## Thickness of a film with (11-20) faces as a means of adjusting the electron affinity of KBrO3 (R3m)

We sought the thickness of a film with (11-20) faces at which the electron affinity of KBrO3 (R3m) reaches 2.74 eV, within 0.02 eV, using PBE+D4 calculations in CP2K. Only the settings 5.9, 8.9, 11.8 and 14.8 Å can be computed.

A first calculation at 14.8 Å yielded 2.81 eV. Starting at the limit of the range, the first run gave too high a value. The remaining settings all lie on one side of it. Of these, 11.8 Å comes next. Its run gives 2.73 eV. The target of 2.74 eV was met at 11.8 Å, with 2.73 eV, after two runs.